The goal is the pressure that brings the mean nearest-neighbour distance of SiGe (P-6m2) to 2.404 Å, with a tolerance of 0.001 Å. The runs use SevenNet-0 in SevenNet. The search is limited to the settings 0, 0.5, 1, 1.5 and 2 GPa.

A first run at 0 GPa returns 2.412 Å. Because pressure usually brings the atoms closer together, a result that is too high points to 1 GPa as the next setting. That run gives 2.402 Å. The target lies between the results at 0 GPa and 1 GPa, so the next run uses 0.5 GPa, between the two. It gives 2.407 Å. The search ends without a match. 0.5 GPa and 1 GPa are adjacent settings whose results enclose the target of 2.404 Å, but neither lies within the tolerance. The best result comes from 1 GPa, which gives 2.402 Å. Interpolating linearly, the target corresponds to about 0.80 GPa.

The table below lists all runs described above in the order in which they were made.

```
pressure (GPa)  mean nearest-neighbour distance (Å)
0                                             2.412
1                                             2.402
0.5                                           2.407
```